Here, 14 crystals that contain antimony are candidates, and the task is to find one whose band gap is 1.163 eV, within 0.050 eV. Band gap is calculated for each in turn with rev-vdW-DF2 in CP2K. Structures used here come from an earlier relaxation with PBEsol. The table lists the mean atomic mass of each candidate, which is already known.

```
candidate	structure	mean atomic mass (u)
K2Mg2SbP	Imma	47
InAu3BiSb	P2_1/m	173
Al2Ga3Sb4As	Cm	83
TiGaSb	Fdd2	80
Ga4SbAs2P	Cm	73
Al4SbAs2P	Cm	51
LaSb	rock salt	130
Al3InSb3As	R3m	79
La4SbAs3	Pm-3m	113
ZnSnSbAs	R3m	95
Li3Sb	P6_3/mmc	36
K4Mg4Sb3P	I4mm	54
K2Al2Sb2O7	P-3m1	38
KMgSb	P4/nmm	62
```

Earlier results for crystals that contain antimony show that those with a higher mean atomic mass mostly have a smaller band gap, and this guides the choice. The first candidate is ZnSnSbAs, with a band gap of 0.000 eV. Since the result is too low, K2Mg2SbP is chosen for its lower mean atomic mass (47 u). It gives 1.337 eV. From a linear estimate through the last two results, the target lies near a mean atomic mass of 53 u. The closest remaining candidate is K4Mg4Sb3P, at 54 u, giving 1.175 eV. With the target of 1.163 eV met within the tolerance, this crystal is the one that was looked for.